### Finding the strain along [1-100] under uniaxial stress that gives Mg2GeSnO6 (R3) a chosen transverse strain

Our question: at what strain along [1-100] under uniaxial stress does the transverse strain of Mg2GeSnO6 (R3) reach 0.5 %, within 0.1 %? We answer it with PBEsol calculations in VASP 6.6.1. Keep in mind that we cannot pick any setting we like. Runs exist for -1.6, -0.8, +0.8 and +1.6 % and nothing else.

Our starting point is −0.8 %. There the value is 0.2 %.
We are too low at the moment. Recall that a crystal that is stretched in one direction usually shrinks across it. This points us to −1.6 %, which gives 0.5 %.
That is within the tolerance, so the search ends.